The goal is a minimum direct gap of 2.226 eV for ZnTe (zinc blende), within 0.004 eV. We change the biaxial strain in the (111) plane and calculate the minimum direct gap with HSE06@PBE, using GPAW. Structure relaxation was a separate step. It used another method, PBEsol. Only the settings -0.5, 0, +0.5 and +1 % can be used for the runs.

The search starts at 0 %, with a result of 2.213 eV. Too low. With only one run, the direction is unknown. So we try +1 % next and get 2.059 eV. Wrong direction. We go to the other side, to -0.5 %, and get 2.224 eV. This is close enough to 2.226 eV. We stop after three runs.